Which of 10 crystals of space group P4/mmm that contain oxygen has an effective electron mass of 0.467 mₑ, to within 0.010 mₑ? We calculate the effective electron mass with PBEsol in CP2K 2026.2, one candidate at a time. We take the structures as relaxed with r2SCAN, a separate method from the one behind the tabulated values. The following table collects the band gap of the candidates, as found in earlier calculations.

| candidate | band gap (eV) |
|---|---|
| BaSrHfSnO6 | 1.845 |
| Ca2ScSbO6 | 1.394 |
| LaAl2BiO6 | 2.757 |
| NaYSn2O6 | 1.535 |
| Sr3Zr2HfO9 | 3.298 |
| NaScSn2O6 | 1.513 |
| BaSr2Zr3O9 | 3.133 |
| Ba3Hf2TiO9 | 1.777 |
| NaLaSn2O6 | 1.438 |
| LaYAl2O6 | 2.972 |

For crystals of space group P4/mmm that contain oxygen, previous results suggest that the effective electron mass is mostly larger where the band gap is larger. The choice is guided by this.

We calculate NaYSn2O6 first and obtain 0.215 mₑ.

That is too low, so next we take a crystal with a larger band gap: LaYAl2O6, whose band gap is 2.972 eV. It gives 0.432 mₑ.

A straight line through the last two results puts the target at a band gap of about 3.204 eV. Of the candidates left, BaSr2Zr3O9 comes nearest (3.133 eV), and it gives 0.465 mₑ.

The search is therefore over: this crystal meets the requirement.